Runs with LMBJ in VASP 6.6.1 were carried out on HfGeO4 (I4_1/a) to find the biaxial strain in the (001) plane that gives a minimum direct gap of 6.054 eV, within 0.030 eV. Relaxation of the crystal structures was carried out earlier with r2SCAN. The choice of setting is confined to -1.2, 0, +1.2 and +2.4 %, as runs cannot be performed anywhere else.

A first run was made at 0 %, giving 6.525 eV. This value is too high, and from a single run the direction of the correction cannot be told, so a second run was made at +2.4 %. It gave 6.064 eV. The tolerance is met, so the search is ended here.